Calculations with PET-OMat-S+D3(BJ) in UPET are used to locate the share of Si replaced by Sn at which the maximum zone-centre vibration frequency of SiC (zinc blende) equals 654.1 cm⁻¹ to within 9.0 cm⁻¹. Runs are available only at 0, 25, 50, 75 and 100 %.

We begin at 100 % and obtain 637.6 cm⁻¹. A run at one limit of the range gave a value that is too low. The search can only move inward from there. Next comes 50 %, with a result of 723.7 cm⁻¹.

Since the runs at 50 % and 100 % bracket the target, 75 % is tried next and gives 680.6 cm⁻¹. Neither 75 % nor 100 % gives a result within the tolerance, although the target of 654.1 cm⁻¹ falls between them. These are neighbouring settings, so no other choice remains. The closest result is 637.6 cm⁻¹, for 100 %, and a straight line between the two points reaches the target at about 90 %.

The following table gives every run in the sequence in which it was carried out.

```
share replaced (%)  max. vibration at Γ (cm⁻¹)
100                                      637.6
50                                       723.7
75                                       680.6
```